I search 12 crystals of space group P3m1 for a density of 8.54 g/cm³ ± 0.20 g/cm³, calculating one candidate after another with PET-OMat-S in UPET.

Below, I list the known mean atomic mass of every candidate.

```
candidate    mean atomic mass (u)
InPdSn                     113.32
PtTeS                      118.25
Ga2CO                       41.86
CdGePN                      57.51
Mg2CdHg3O6                  71.57
Al3Ga3PN5                   32.59
Mn2Cd2Te3Se                 99.56
Si2Ge5Sn                    67.25
Al6PN5                      21.91
Cd6TeSe5                    99.74
Co7SiGe                     57.03
Mg4Hg2SeS5                  61.47
```

Among crystals of space group P3m1, a higher mean atomic mass has mostly gone with a higher density in earlier results. This guides which candidate I try next. First, Al6PN5: 3.06 g/cm³. That is too low, so I turn to a crystal with a higher mean atomic mass: Mn2Cd2Te3Se, at 99.56 u. It gives 6.47 g/cm³. Below the target, so the next candidate should have a higher mean atomic mass. PtTeS, at 118.25 u, gives 8.90 g/cm³. A linear estimate places the target at about 115.48 u in mean atomic mass. Among the remaining crystals, InPdSn (113.32 u) is nearest. Its result is 8.48 g/cm³. The result is close enough to 8.54 g/cm³. I take this crystal as the answer.